Which of 12 crystals of three elements reaches a band gap on the k-point mesh of 2.60 eV, within 0.10 eV? PBE+U calculations in VASP 6.6.1 test one candidate at a time. Zero stands for any gap under 0.1 eV.

Each candidate's mean atomic mass is known beforehand and listed below.

| candidate | mean atomic mass (u) |
|---|---|
| Gd5In4Co2 (Pbam) | 123.9 |
| MnRh2O4 (spinel) | 46.4 |
| CdNi3O4 (P1) | 44.1 |
| GdNi9Si4 (I4/mcm) | 57.0 |
| VTl5O5 (C2/m) | 104.8 |
| Cr2CdO4 (spinel) | 40.1 |
| Eu4Fe3B6 (R-3m) | 64.6 |
| MnSe2O5 (C2/c) | 36.6 |
| Cr7PtO12 (R-3) | 37.6 |
| GaCoO3 (Cmcm) | 35.3 |
| Fe2Ge2O7 (C2/m) | 33.5 |
| Mn2TeO6 (P4_2/mnm) | 37.1 |

For crystals of three elements, earlier results suggest that the band gap on the k-point mesh is mostly smaller where the mean atomic mass is higher, so the choice follows the mean atomic mass.

First candidate: CdNi3O4, with a band gap on the k-point mesh of 0.72 eV. To go up, the next choice is GaCoO3, whose mean atomic mass of 35.3 u is lower. It gives 0.80 eV. Since the result falls short of the target, the next candidate is chosen with a lower mean atomic mass. This is Fe2Ge2O7, with a mean atomic mass of 33.5 u, and its calculation yields 2.67 eV. This crystal is the one the search was looking for.